Using VASP 6.6.1 with rSCAN, we calculate the minimum direct gap of 11 crystals that contain germanium one at a time, until one reaches 3.985 eV within 0.200 eV. Structural relaxation was done separately, with r2SCAN. Each candidate's mean atomic mass is known beforehand and given below.

```json
[
  {"candidate": "MgIn2GeO6", "structure": "P-6m2", "mean atomic mass (u)": 42.3},
  {"candidate": "ZrSi2GeO8", "structure": "Cm", "mean atomic mass (u)": 29.0},
  {"candidate": "Si3Ge", "structure": "R3m", "mean atomic mass (u)": 39.2},
  {"candidate": "In4GeO8", "structure": "C2/m", "mean atomic mass (u)": 50.8},
  {"candidate": "HfAl4Si2GeO14", "structure": "Cm", "mean atomic mass (u)": 29.1},
  {"candidate": "Sc4GeO8", "structure": "C2/m", "mean atomic mass (u)": 29.3},
  {"candidate": "GeSnO4", "structure": "C2", "mean atomic mass (u)": 42.6},
  {"candidate": "SiGeP2O", "structure": "P2_1", "mean atomic mass (u)": 35.7},
  {"candidate": "Sc2Ge2Te4Se", "structure": "Cm", "mean atomic mass (u)": 91.6},
  {"candidate": "ZrTiGe2O6", "structure": "Fm-3m", "mean atomic mass (u)": 38.0},
  {"candidate": "ZnCu2GeSe2S2", "structure": "Pmn2_1", "mean atomic mass (u)": 60.9}
]
```

The choice is guided by earlier results for crystals that contain germanium: where the mean atomic mass is higher, the minimum direct gap is mostly smaller.

For ZrSi2GeO8, the first candidate, the result is 4.814 eV.

The value lies above the target. Next is ZrTiGe2O6, whose mean atomic mass of 38.0 u is higher, and it gives 1.998 eV.

The linear estimate from the last two results is a mean atomic mass of about 31.6 u. Sc4GeO8, with 29.3 u, is nearest among those left and gives 4.100 eV.

The search is therefore over: this crystal meets 3.985 eV.